This part records a search among 9 crystals that contain nitrogen for an electronic permittivity of 6.18, within 0.07. Each candidate was calculated on its own with r2SCAN in the unnamed code. I took the crystal structures as relaxed with PBEsol and did not relax them again.

Earlier calculations give the band gap for all candidates. I list them below.

```
candidate   structure  band gap (eV)
AlB2N3           P3m1           4.20
B6PN5            P31m           4.00
GaAlN2            R3m           3.20
MgGePN           P3m1           1.67
Si2Ge3SnN8         C2           2.40
ZrHf2Si3N8         P1           3.10
BN           wurtzite           5.72
Ca2VN3           C2/c           2.01
Si3Ge3N8           C2           3.48
```

Earlier results show that, among crystals that contain nitrogen, a larger band gap mostly goes with a lower electronic permittivity. This guided which candidate I tried next. First I calculated B6PN5 and got 5.40. Too low. I picked ZrHf2Si3N8 next, with a smaller band gap of 3.10 eV, and obtained 6.21. This crystal is the one I was looking for, so the search ends here.